Among 9 crystals that contain aluminium, I looked for one with a bulk modulus of 46 GPa, within 5 GPa. I calculated the bulk modulus with PBEsol in the unnamed code, one candidate at a time. From earlier calculations I already have the formation energy of every candidate. They are listed here:

```
candidate    structure  formation energy (eV/atom)
BaAlSi           P-6m2                      −0.416
Zr3AlIn2        P4/mmm                      −0.416
Al3In5Sb6P2         Pm                      −0.114
Sc2AlSi2          Immm                      −0.758
Al5InP6           P31m                      −0.513
AlGa2Sb3        C222_1                      −0.120
Ta2Al3Rh      P6_3/mmc                      −0.553
Al3CoNiRh         P4mm                      −0.775
Al5SbAs2P2        Imm2                      −0.398
```

In my earlier results for crystals that contain aluminium, those with a higher formation energy mostly have a lower bulk modulus. I used this to guide the choice, but only within crystals that contain aluminium.

I calculated Al5InP6 first. The result was 83 GPa.

To bring the value down, I turned to a crystal with a higher formation energy. That was Al5SbAs2P2, at −0.398 eV/atom, which gave 73 GPa.

The result was above the target, so the next run was AlGa2Sb3, with its higher formation energy of −0.120 eV/atom. It gave 53 GPa.

Since the result was too high, the next candidate needed a higher formation energy. I chose Al3In5Sb6P2, with −0.114 eV/atom, and got 49 GPa.

This crystal is the one I was looking for, so the search ends here.